A target maximum zone-centre phonon frequency without LO shift among crystals of space group Cm

We're looking among 8 crystals of space group Cm for one with a maximum zone-centre phonon frequency without LO shift of 175.2 cm⁻¹, give or take 20.0 cm⁻¹. Each candidate is calculated with MACE-MPA-0+D3(BJ) in MACE, one after the other. The table below lists the volume per atom for every candidate, taken from earlier calculations.

```
candidate	volume per atom (Å³)
Mo3Te2S4	19.5
LaY2AlO6	13.7
ZrHf2Se4S2	23.3
AlGa3In2N6	12.5
InSb3Te5Se	30.9
LiSbSe2	22.7
Ga6SbAsP4	21.9
Al3Ga3SbAs5	23.7
```

Among crystals of space group Cm, a larger volume per atom has mostly gone with a lower maximum zone-centre phonon frequency without LO shift in earlier results, so we can use the volume per atom as a guide. Let's begin with LaY2AlO6. Its maximum zone-centre phonon frequency without LO shift is 637.9 cm⁻¹. The result is above the target, so we pick a crystal with a larger volume per atom, namely InSb3Te5Se at 30.9 Å³, and get 172.3 cm⁻¹. The result for InSb3Te5Se is 172.3 cm⁻¹, which meets the target after two runs altogether.